The question was at which pressure the mean nearest-neighbour distance of Mo (bcc) reaches 2.7228 Å, within 0.0010 Å. It was answered by calculations with PET-OMat-S in UPET 0.3.1. Runs can only be carried out at the following settings: 0, 2, 4, 6 and 8 GPa.

At 6 GPa, the first run gave 2.7163 Å. It is known that pressure usually brings the atoms closer together. With the current value too low, the search was therefore moved to 4 GPa, where 2.7230 Å was found. The tolerance is met by this value, so the search was concluded. By interpolation between the runs, exactly 2.7228 Å would be reached at about 4.06 GPa.